For PdTe2 (CdI2 type), the question is which pressure brings the mean nearest-neighbour distance to 2.7141 Å, within 0.0009 Å. This is answered by calculations with r2SCAN in the unnamed plane-wave code. Runs are limited to 0, 1, 2 and 3 GPa, and no intermediate settings are available.

A first calculation is made at 0 GPa and gives 2.7191 Å. Physically, pressure usually brings the atoms closer together. As the value so far is too high, the next run was made with 1 GPa, which yields 2.7135 Å. This agrees with the target of 2.7141 Å within the tolerance, and the search ends after two runs. Interpolated between the calculated points, 2.7141 Å is reached at about 0.89 GPa.